The search described below seeks the strain along [111] under uniaxial stress at which SrTiO3 (cubic perovskite) has a transverse strain of 0.46 %, within 0.06 %, with every run done with SevenNet-0 in SevenNet. Runs are available at -2.4, -1.2, +1.2 and +2.4 % and at no other settings, which means the setting in question can only be one of these.

At −1.2 %, the first value obtained is 0.31 %. It is known that a crystal that is stretched in one direction usually shrinks across it. With the current value too low, this pointed the search toward −2.4 %, and the run there gave 0.63 %. No available setting met the tolerance. The target 0.46 % lies between the results for −2.4 % and −1.2 %, which are neighbours among the settings, but neither came close enough. The nearer of the two is −1.2 %, at 0.31 %, and a straight line between the two results reaches the target at about −1.8 %.